A target density among crystals that contain palladium

Among 16 crystals that contain palladium, the aim is to find one whose density equals 13.13 g/cm³ to within 0.30 g/cm³. Candidates are calculated one after another with EAM in LAMMPS.

The following table gives the known mean atomic mass of every candidate.

| candidate | structure | mean atomic mass (u) |
|---|---|---|
| CoNi2Pd | P4/mmm | 71 |
| CuPd3 | Pmmm | 96 |
| Ni9PdPt2 | P4/mmm | 85 |
| Fe2Ni5Pd | I4/mmm | 64 |
| PdPt | P-3m1 | 151 |
| Co3Ni7PdPt | Pmmm | 74 |
| Fe5Pd4Pt | P4/mmm | 90 |
| CoPd | P4/mmm | 83 |
| NiPd3 | C2/c | 94 |
| PdPt2 | P-3m1 | 166 |
| CoNiPdPt | Pmmm | 105 |
| Cu2AgPd | P4/mmm | 85 |
| PdPt3Mo2 | Pmm2 | 147 |
| AlAuPd6 | P4/mmm | 108 |
| AgAuPd2 | Heusler | 129 |
| FeNiPdPt | P4/mmm | 104 |

Earlier results for crystals that contain palladium show that those with a higher mean atomic mass mostly have a higher density. This guides the choice of candidates. First, Co3Ni7PdPt is calculated, giving a density of 10.62 g/cm³. This result is too low, so the next candidate has a higher mean atomic mass: FeNiPdPt, with 104 u. It gives 13.25 g/cm³. The crystal therefore meets the requirement, and no further candidate is examined.